### Finding a crystal with a chosen longitudinal speed of sound among crystals that contain zinc

Our task is to find, among 12 crystals that contain zinc, a crystal with a longitudinal speed of sound of 4.04 km/s, within 0.10 km/s. Each candidate gets its own MACE-MPA-0 calculation in MACE 0.3.16.

The table gives the mean atomic mass of each candidate, which we know from the start:

| candidate | structure | mean atomic mass (u) |
|---|---|---|
| Mg2Zn3CdO6 | Pmmm | 37.76 |
| Zn5FeO6 | Cm | 39.89 |
| Zn2Cd2TeS3 | P3m1 | 72.42 |
| ZnCdCu2O4 | P4/mmm | 46.11 |
| Zn3CdSeS3 | Amm2 | 60.46 |
| Sc3Zn2GaO8 | R-3m | 33.10 |
| ZnS | wurtzite | 48.72 |
| ZnFe2Se4 | spinel | 70.42 |
| Mg2ZnCdCu2O6 | Cm | 37.46 |
| Mg2Zn2SiGeS8 | C2/m | 38.33 |
| MgZnO2 | P4/mmm | 30.42 |
| ZnSiP2 | P-4m2 | 38.85 |

Among crystals that contain zinc, a higher mean atomic mass mostly goes with a lower longitudinal speed of sound, judging by earlier results. That guides our choice here. We begin with Mg2Zn3CdO6 and get 6.37 km/s. That lands too high. We choose ZnFe2Se4, which has a higher mean atomic mass of 70.42 u, and get 4.04 km/s. That is the one we want, so we stop the search after two runs.